### Selecting from crystals of space group Imm2 by band gap

Among 9 crystals of space group Imm2, one with a band gap of 5.6 eV (tolerance 0.2 eV) is sought. Each candidate is calculated separately, r2SCAN0 in VASP. The calculations used structures previously relaxed with r2SCAN. Candidates with their known mean atomic mass:

```
candidate  mean atomic mass (u)
GaSbTeS2                     77
GaBiTeS2                     94
Al5Sb3As2                    65
In5Sb3As2                   109
Si4Ge5Sn                     59
AlGa2N3                      35
AlIn2N3                      50
Al3AsPN                      33
AlB2N3                       15
```

In earlier results for crystals of space group Imm2, mean atomic mass and band gap mostly move in opposite directions: a higher mean atomic mass goes with a smaller band gap. The next candidate is chosen on that basis.

1. In5Sb3As2 is calculated first and gives 0.8 eV.
2. Too low. Al3AsPN, whose mean atomic mass is 33 u, is lower in mean atomic mass and gives 2.1 eV.
3. The result is too low. Moving to a lower mean atomic mass, AlB2N3 at 15 u gives 5.5 eV.

That is within the tolerance around the target of 5.6 eV, so this crystal is the answer. The search took three runs.